This section identifies which of 8 crystals of two elements reaches a bulk modulus of 310.09 GPa to within 8.00 GPa. Each candidate is calculated in turn with r2SCAN in the unnamed plane-wave code.

Earlier calculations provide the volume per atom of each candidate, listed as follows.

| candidate | structure | volume per atom (Å³) |
|---|---|---|
| Ag8Sn | I4/mmm | 18.0 |
| Ba3P | P6_3/mcm | 59.0 |
| WO2 | Pa-3 | 10.2 |
| Sn5C3 | P-43m | 20.3 |
| LiAl | Fd-3m | 15.9 |
| AlAg | P-6m2 | 16.6 |
| AuSn | NiAs type | 23.0 |
| NbO2 | I4_1/a | 11.8 |

The choice of candidates follows a trend from earlier results for crystals of two elements: a larger volume per atom mostly comes with a lower bulk modulus.

The first candidate is Ag8Sn, with a calculated bulk modulus of 96.41 GPa. To raise the result, we select WO2, with a smaller volume per atom of 10.2 Å³. Its value is 314.57 GPa. With a result matching 310.09 GPa, this crystal is the one sought, identified after two runs.